MnGaGe (P4/nmm): finding the thickness of a film with (100) faces for a given maximum atomic spin moment

The maximum atomic spin moment of MnGaGe (P4/nmm) is to be brought to 3.16 μB, within 0.02 μB, by choosing the thickness of a film with (100) faces. Each run is a PBE calculation in VASP. Calculations can only be run at the following settings: 3.9, 5.9, 7.9 and 9.9 Å.

A first calculation at 7.9 Å yields 2.84 μB. Too low, but the direction cannot be judged from one point. A second run at 9.9 Å gives 2.74 μB. Since the last step went the wrong way, 5.9 Å, on the opposite side, is tried next, giving 2.93 μB. Not far enough yet. Going on to 3.9 Å gives 3.17 μB. That lies within the tolerance, and the search is complete after four runs.

The runs described above are collected in the following table, in the order they were performed.

```
thickness (Å),max. spin moment of an atom (μB)
7.9,2.84
9.9,2.74
5.9,2.93
3.9,3.17
```